The task is to find the pressure for which the volume per atom of NiSi (Pmmn) equals 11.12 Å³, allowing 0.01 Å³. Runs are done with PBEsol in the unnamed code. Possible settings for the runs: 0, 0.7, 3 and 5 GPa only.

The first calculation, at 0.7 GPa, comes out at 11.25 Å³.

5 GPa next, because the value is too high and pressure lowers the volume per atom. Result: 11.01 Å³.

From a linear estimate the target lies at about 3.03 GPa. The run at 3 GPa, as near as is available, gives 11.12 Å³.

Inside the tolerance, so search finished. Total: three runs.

For reference, the full list of runs, in the sequence they were done:

```
pressure (GPa)	volume per atom (Å³)
0.7	11.25
5	11.01
3	11.12
```